**Mean nearest-neighbour distance of Cu2SnS3 (Cc) as a function of biaxial strain in the (100) plane**

The question is which biaxial strain in the (100) plane brings the mean nearest-neighbour distance of Cu2SnS3 (Cc) to 2.3412 Å, with a tolerance of 0.0020 Å. It is answered with MACE-MPA-0 calculations in MACE. The available settings are limited to -1.6, -0.8, 0, +0.8 and +1.6 %.

Starting at 0 %, the result is 2.3290 Å. The next run uses +1.6 % and gives 2.3413 Å. It was chosen because the value so far is too low and stretching a crystal usually moves its atoms apart. This run is within the tolerance. No further settings are tried.